### Finding a crystal with a wanted surface energy among films that contain indium

Here we look for a crystal with a surface energy of 2.2 J/m², within 0.1 J/m², among 13 films that contain indium. One candidate at a time is calculated with PET-OMAD-S+D3(BJ) using UPET 0.3.1. The table below collects the mean nearest-neighbour distance for all candidates, known from earlier calculations.

| candidate | crystal structure | film | mean nearest-neighbour distance (Å) |
|---|---|---|---|
| AlGaInP3(11-20) | P3m1 | 8.0 Å | 2.35 |
| AlIn2AsP2(11-20) | P3m1 | 4.1 Å | 2.42 |
| Al3In2As5(100) | Imm2 | 6.2 Å | 2.48 |
| Al2GaInN4(010) | Cm | 4.8 Å | 1.87 |
| In2S3(11-20) | R-3 | 12.9 Å | 2.48 |
| In2AsP(11-20) | R3m | 10.6 Å | 2.55 |
| GaIn2AsP2(100) | Imm2 | 8.2 Å | 2.45 |
| Sc2AlInN4(11-20) | P3m1 | 3.5 Å | 1.94 |
| Al2GaIn2As5(11-20) | R3m | 8.3 Å | 2.48 |
| GaInN2(11-20) | R-3m | 4.8 Å | 2.13 |
| AlInO3(10-10) | P6_3/mmc | 11.3 Å | 1.91 |
| ScAlIn2N4(010) | Cm | 8.5 Å | 1.96 |
| Al4InP5(11-20) | R3m | 7.8 Å | 2.34 |

Earlier results for films that contain indium show that those with a larger mean nearest-neighbour distance mostly have a lower surface energy. We can use this to guide the choice.

Starting with In2S3(11-20), the calculation yields 0.7 J/m².

Because the result is too low, we choose Al2GaInN4(010), whose mean nearest-neighbour distance of 1.87 Å is smaller. Its result is 2.3 J/m².

This crystal matches the target, which ends the search after two runs.